Choosing the strain along [100] under uniaxial stress for a target mean nearest-neighbour distance in HfTiSi2S8 (I-4m2)

Our goal here: a mean nearest-neighbour distance of 2.1992 Å for HfTiSi2S8 (I-4m2), within 0.0006 Å, by choosing the right strain along [100] under uniaxial stress. All runs are done with rev-vdW-DF2 in VASP. You can pick from -2.25, -1.5, -0.75 and 0 %, and no other settings are possible for the runs.

We start at -1.5 % and get 2.1906 Å. The result so far is too low. Since stretching a crystal usually moves its atoms apart, the next run uses -0.75 %, which gives 2.1948 Å.

A straight line through the last two runs reaches the target at about +0.04 %. The nearest setting available is 0 %, which gives 2.1990 Å. That is close enough to 2.1992 Å, and the search ends after three runs.